In this example we had 10 crystals that contain hafnium and wanted to find one with a maximum zone-centre phonon frequency without LO shift of 556 cm⁻¹, within 10 cm⁻¹. We calculated the maximum zone-centre phonon frequency without LO shift with PBEsol in the unnamed plane-wave code, one candidate at a time.

We began by looking up the mean nearest-neighbour distance of each candidate, which earlier calculations had already provided. These values are collected here.

```
candidate           mean nearest-neighbour distance (Å)
Hf4C3O (R-3m)                                     2.254
Hf2SiSnO8 (I-4m2)                                 1.839
Hf2AlN (R-3m)                                     2.403
Hf2GeSnO8 (Immm)                                  1.974
Sr2HfTiO6 (Pmm2)                                  2.078
BaSrHfTiO6 (Pmmm)                                 2.153
HfNbRu2N4 (P3m1)                                  2.023
HfTiSi4 (F222)                                    2.574
Hf2SiGeO8 (Cmm2)                                  1.873
BaLa2HfO6 (P4/mmm)                                2.367
```

Our choice was guided by earlier results for crystals that contain hafnium. In those, a larger mean nearest-neighbour distance had mostly come with a lower maximum zone-centre phonon frequency without LO shift. The first candidate was HfTiSi4, and its maximum zone-centre phonon frequency without LO shift came out as 406 cm⁻¹. Since the value was too low, the next candidate needed a smaller mean nearest-neighbour distance. We took Hf2AlN (2.403 Å), which gave 549 cm⁻¹. That was close enough, and we had found the crystal we were after.